## Picking, from crystals that contain iron, a crystal with a chosen degree of spin polarisation near the Fermi level

Problem: which of 11 crystals that contain iron has a degree of spin polarisation near the Fermi level of 83.19 %, within 2.00 %? The degree of spin polarisation near the Fermi level is calculated for one candidate at a time with TM in VASP.

For every candidate, the mean atomic mass is known in advance:

\begin{tabular}{lr}
\hline
candidate & mean atomic mass (u) \\
\hline
Fe2PtSn (F-43m) & 106 \\
Fe2IrSn (F-43m) & 106 \\
FeCo (CsCl type) & 57 \\
Fe2Si (P-3m1) & 47 \\
FePd3 (Cu3Au type) & 94 \\
Fe2CoSn (F-43m) & 72 \\
AlFe3 (Fm-3m) & 49 \\
MnFe (R-3m) & 55 \\
Fe2RuSn (F-43m) & 83 \\
Fe2NiSn (F-43m) & 72 \\
Ba2FePbO6 (Fm-3m) & 63 \\
\hline
\end{tabular}

For crystals that contain iron, a higher mean atomic mass mostly goes with a lower degree of spin polarisation near the Fermi level, as earlier results show. We use this to choose. We begin with Fe2IrSn and obtain 5.85 %. To bring the value up, the next candidate has a lower mean atomic mass: Fe2Si (47 u). It returns 84.05 %. With this crystal the search ends after two runs.